Which of 9 crystals of space group R3m that contain bromine has a band gap of 0.304 eV, within 0.070 eV? You calculate the band gap for one candidate at a time with r2SCAN in VASP 6.6.1. A separate PBE+D3(BJ) relaxation fixed the crystal structures before this step.

For each candidate you already know the mean atomic mass, as listed here.

| candidate | mean atomic mass (u) |
|---|---|
| MgZnBrN | 46 |
| AlAuPBr | 84 |
| NaBiAsBr | 97 |
| ZnCdAsBr | 83 |
| Zn2PBr | 60 |
| NiBrCl | 58 |
| LiInPBr | 58 |
| ZnNiBrN | 54 |
| Zr2BrN2Cl | 54 |

We pick candidates with a simple rule that holds for crystals of space group R3m that contain bromine: a higher mean atomic mass usually comes with a smaller band gap.

The first candidate is MgZnBrN, and its band gap comes out as 1.696 eV. The value is too high. Next is ZnCdAsBr, whose mean atomic mass of 83 u is higher, and the result is 0.000 eV. That is too low, so the next candidate has a lower mean atomic mass: Zn2PBr, with 60 u. It gives 0.291 eV. That matches the target of 0.304 eV, and the search ends after three runs.